The share of Tl replaced by Ag giving a lattice parameter a of 3.53 Å ± 0.03 Å for Tl (bcc) is sought. Runs are made with PBEsol in VASP. The available settings are limited to 0, 25, 50, 75 and 100 %.

The first run is made at 25 %. Result: 3.70 Å. The value is above the target. A second run at 75 % is made to find the direction and gives 3.34 Å. The linear estimate is about 49 %. Nearest setting: 50 %. Result: 3.52 Å. This falls within the tolerance, so no further settings were tried.